The task is to find, among 14 crystals that contain beryllium, one whose minimum direct gap is 2.201 eV to within 0.200 eV. Each candidate is calculated in turn with PBE in GPAW. The following table gives the mean nearest-neighbour distance for each candidate, as obtained in earlier calculations.

```
candidate           mean nearest-neighbour distance (Å)
BeTe (zinc blende)                                 2.45
ZnBeS2 (P-4m2)                                     2.20
ZnBeSe2 (R3m)                                      2.30
ZnBeTeSe (P3m1)                                    2.43
BeSiN2 (I-42d)                                     1.77
BeCd2Te2Se (I-4m2)                                 2.60
MgZnBeTe3 (P3m1)                                   2.59
ScBe2N2Cl (P-6m2)                                  1.95
Sc2BeP2Te (P-6m2)                                  2.37
K4BeP2 (R-3m)                                      2.75
BeO (wurtzite)                                     1.66
Be2SeS (P-4m2)                                     2.16
BeCl2 (P3_121)                                     2.04
Zn5BeTeS5 (P3m1)                                   2.32
```

The search is guided by a trend seen in earlier results for crystals that contain beryllium, where a larger mean nearest-neighbour distance mostly goes with a smaller minimum direct gap.

The search starts at ZnBeTeSe, and the minimum direct gap we obtain is 1.200 eV. The result is below the target, so the next candidate should have a smaller mean nearest-neighbour distance. We take ZnBeSe2, whose mean nearest-neighbour distance is 2.30 Å, and get 2.158 eV. This result agrees with 2.201 eV within the tolerance, and the search ends with this crystal after two runs.